This search examines 10 crystals of space group R-3 for a band gap of 1.393 eV, with a tolerance of 0.100 eV. Each candidate is calculated individually with LDA, using GPAW. The geometries were taken from an earlier relaxation with rev-vdW-DF2. The following table gives the known mean atomic mass for every candidate.

| candidate | mean atomic mass (u) |
|---|---|
| MgTiO3 | 24 |
| CrBr3 | 73 |
| GeSiO3 | 30 |
| CrSnTe3 | 111 |
| FePTe3 | 94 |
| SnPS3 | 49 |
| Ag2ReCl6 | 68 |
| HfCl3 | 71 |
| InBr3 | 89 |
| CrSiTe3 | 93 |

For crystals of space group R-3, earlier results indicate that the band gap is mostly smaller where the mean atomic mass is higher. This trend is used to choose the next candidate. For CrBr3, the first candidate, the band gap comes out as 1.129 eV. The value is below the target. A lower mean atomic mass is therefore sought, and HfCl3 (71 u) is calculated next, giving 0.000 eV. The value obtained for HfCl3 runs counter to the rule of thumb and lies further from the target. Other influences besides the mean atomic mass are thus at work, and the search goes on. Since the result is too low, the search moves to a lower mean atomic mass. The candidate SnPS3, whose mean atomic mass is 49 u, gives 1.344 eV. The search among the crystals is therefore complete, with this crystal meeting the target of 1.393 eV.